Target maximum zone-centre phonon frequency without LO shift of Mg3As2 (P-3m1): search over biaxial strain in the (10-10) plane

For Mg3As2 (P-3m1), the biaxial strain in the (10-10) plane is varied until the maximum zone-centre phonon frequency without LO shift is 288.4 cm⁻¹ within 0.5 cm⁻¹. All runs use PBEsol in VASP. Calculations can be run at -2, -1, 0, +1 and +2 % only.

Starting at 0 % gives 284.5 cm⁻¹. Too low. With one run the direction is unknown, so a second run is made at +2 %: 282.7 cm⁻¹. The change was in the wrong direction. A run at −2 % yields 291.9 cm⁻¹. Between −2 % and 0 % the target is crossed. The run at −1 % gives 288.3 cm⁻¹. With 288.3 cm⁻¹, the run at −1 % meets the target after four runs. By interpolation, exactly 288.4 cm⁻¹ corresponds to about −1.03 %.